# Finding the share of Si replaced by Ge that gives FeSi (P2_13) the wanted density

The question is at which share of Si replaced by Ge the density of FeSi (P2_13) reaches 6.54 g/cm³, within 0.09 g/cm³. We answer it with PBEsol calculations in the unnamed plane-wave code. We can only run the calculation at a fixed set of settings, namely 0, 12.5, 50 and 75 %.

The first run, at 75 %, gives 8.25 g/cm³. So the opening run was at the edge of the range, and it gave too high a value. There is no room to go further out, which means every remaining candidate is on one side. We take 50 % next and get 7.70 g/cm³.

Right direction, not far enough. So we continue to 0 % and get 6.53 g/cm³. That meets the target of 6.54 g/cm³ within the tolerance. The search took three runs in total. For exactly 6.54 g/cm³, interpolation between the runs gives a setting of about 0.4 %.